Search for a chosen density of states near the Fermi level among crystals that contain germanium

Which of 9 crystals that contain germanium has a density of states near the Fermi level of 0.52 states/eV per atom, within 0.01 states/eV per atom? The density of states near the Fermi level is calculated for one candidate at a time, with LDA in GPAW with local orbitals. Before the calculations, all structures were relaxed with rev-vdW-DF2.

The mean atomic mass is already available for each candidate. It is shown in the table.

```
candidate    structure  mean atomic mass (u)
BeGeTeSe         P-6m2                    72
GaGe2SbTe5        P3m1                   108
GeSe2        CdI2 type                    77
Si3Ge2PbC2        P3m1                    58
Si2Ge2SnC         P3m1                    55
ScGe2AsO5         P3m1                    38
Si3Ge2Sn2C3       P3m1                    50
Mo2GePbTe6          R3                   124
ScGaGe2Te5        P3m1                   100
```

Earlier results for crystals that contain germanium show that those with a higher mean atomic mass mostly have a higher density of states near the Fermi level. This trend guided the choice of candidates.

The first candidate is Si2Ge2SnC. Its density of states near the Fermi level is 0.27 states/eV per atom.

The result is too low. The next crystal, GaGe2SbTe5, has a higher mean atomic mass of 108 u. It yields 0.28 states/eV per atom.

The value is too low. The search moves to a higher mean atomic mass. Mo2GePbTe6, with 124 u, gives 0.55 states/eV per atom.

Of the values computed in three runs, the one for Mo2GePbTe6 (0.55 states/eV per atom) came closest. By those results and the search rule, the wanted crystal should have a mean atomic mass between 108 u and 124 u. No untried candidate falls there, so the search ends without a result.